The question here is at which strain along [100] under uniaxial stress the mean nearest-neighbour distance of Cs2SnPbBr6 (P4/mmm) reaches 3.2071 Å, within 0.0004 Å. We answer it with PBE calculations in GPAW. Runs can be done at 0, +1.2, +2.4 and +3.6 %, but not at any setting in between or beyond.

A first calculation at +1.2 % yields 3.2099 Å.

So far the value is too high. Since stretching a crystal usually moves its atoms apart, the next setting to try is 0 %, which gives 3.2072 Å. This result is close enough, so no further runs are needed.